Choosing one of the crystals that contain bromine by its band gap

Among 13 crystals that contain bromine, I searched for the one whose band gap is 3.92 eV, with a tolerance of 0.20 eV. I calculated the band gap for each candidate in turn using PBEsol in VASP.

I started from the known mean atomic mass of the candidates, listed below.

| candidate | structure | mean atomic mass (u) |
|---|---|---|
| NaBr | rock salt | 51 |
| Cs8BrN2Cl | F-43m | 101 |
| K2PdBr3Cl | Amm2 | 66 |
| Li2BrCl | Imma | 32 |
| Rb2CuPbBr6 | Fm-3m | 92 |
| LiH2BrO | Cmcm | 21 |
| CoAgBr2 | R3m | 82 |
| Li3AgBr4 | R-3m | 56 |
| Cs2In2Br3Cl3 | Fmm2 | 84 |
| Ca2I3Br | C2/m | 90 |
| Cs2Sr2BrCl5 | I4/mmm | 70 |
| Ca2BrCl3 | P-6m2 | 44 |
| CsCdBr3 | P6_3/mmc | 97 |

For crystals that contain bromine, earlier results suggest that the band gap is mostly smaller when the mean atomic mass is higher. I used this rule to pick candidates. The search started with Li2BrCl, whose band gap turned out to be 5.22 eV. The value was too high. I therefore picked NaBr, with a higher mean atomic mass of 51 u, and got 4.08 eV. This crystal matches the target of 3.92 eV within the tolerance, which ended my search.